The change in volume per atom of indium-doped crystals and the closest match to a target

Of 12 indium-doped crystals, one is sought whose change in volume per atom comes to -0.5 %, within 0.1 %. Each candidate is calculated in turn with PBEsol in VASP 6.6.1.

From earlier calculations, the candidates have the following values of distance to the site's neighbours:

```
candidate   crystal structure                      defect  mean distance to neighbours (Å)
SrCd2As2                P-3m1  In-doped, cell of 30 atoms                             2.74
YGa3N4                   P3m1  In-doped, cell of 32 atoms                             2.15
Mg2Pt3O8                 R-3m  In-doped, cell of 26 atoms                             2.24
PtRhO4                   Cmmm  In-doped, cell of 24 atoms                             2.08
ZnGa2O4                spinel  In-doped, cell of 28 atoms                             2.08
TlMo3Te3               P6_3/m  In-doped, cell of 28 atoms                             3.52
LaNbSi2O8               I-4m2  In-doped, cell of 36 atoms                             1.98
Al10WMo                  P312  In-doped, cell of 36 atoms                             2.84
Hg2TeS                    R3m  In-doped, cell of 28 atoms                             2.70
Ta3Al5                 P4/mmm  In-doped, cell of 32 atoms                             2.90
Mg2ZnCdTe4               P3m1  In-doped, cell of 32 atoms                             2.93
Hf3Si3N8                   R3  In-doped, cell of 28 atoms                             2.20
```

For indium-doped crystals, earlier results link a larger distance to the site's neighbours to a smaller change in volume per atom in most cases. The choice of the next candidate follows this trend.

The calculation for In-doped SrCd2As2 comes first and yields 1.1 %. This is too high, so the next candidate has a larger distance to the site's neighbours: In-doped TlMo3Te3, at 3.52 Å. It gives -0.5 %. This is the crystal that was looked for, and the search stops here.